The pressure at which the lattice parameter c of PtSn2Se2S4 (P3m1) reaches 15.13 Å within 0.04 Å is sought. It is determined by LDA calculations with VASP. Results can be obtained at 0, 1, 2, 3 and 4 GPa and at no intermediate or additional settings.

The calculation at 0 GPa yields 16.15 Å. It is known that pressure usually shortens the lattice parameters. With the current value too high, 1 GPa was therefore chosen next, and 15.76 Å was obtained. Linear estimation from the last two runs gives about 2.6 GPa. The run is made at 3 GPa, the closest available, with the result 15.21 Å. The direction was right, but the change was too small. At 4 GPa, further on, 15.02 Å is obtained. No setting meets the target. The target of 15.13 Å lies between the results for the neighbouring settings 3 GPa and 4 GPa, but neither result is within the tolerance. The closest is 3 GPa, with 15.21 Å. A straight-line interpolation between the two reaches the target at about 3.4 GPa.